Among 10 crystals of space group Cm, we look for one whose band gap comes to 3.08 eV, allowing 0.10 eV. The band gap is obtained with r2SCAN in the unnamed plane-wave code, candidate by candidate. Before these calculations, all structures were relaxed with PBE. Each candidate's mean atomic mass is known beforehand and appears in the table below.

| candidate | mean atomic mass (u) |
|---|---|
| AlGa2In3Sb6 | 103.45 |
| Na4SiGeO6 | 24.06 |
| AlGa2In3As6 | 80.03 |
| Al3Ga2BN6 | 26.27 |
| Ag4GeCS6 | 59.04 |
| AlGa2In3P6 | 58.06 |
| Al3Ga2As2P3 | 46.32 |
| AlGa2In3N6 | 49.58 |
| Al5GaAs2P4 | 39.86 |
| Na4SiGeS4O2 | 29.41 |

For crystals of space group Cm, earlier results link a higher mean atomic mass to a smaller band gap in most cases. The choice of the next candidate follows this rule.

Calculated first, Ag4GeCS6 has a band gap of 0.80 eV.

The result lies below the target. The next candidate therefore has a lower mean atomic mass, namely Na4SiGeO6 at 24.06 u, and gives 3.83 eV.

The linear estimate from the last two results is a mean atomic mass of about 32.72 u. Closest to this among those left is Na4SiGeS4O2 at 29.41 u, giving 3.06 eV.

That matches the target of 3.08 eV within the tolerance, so this is the crystal that was looked for.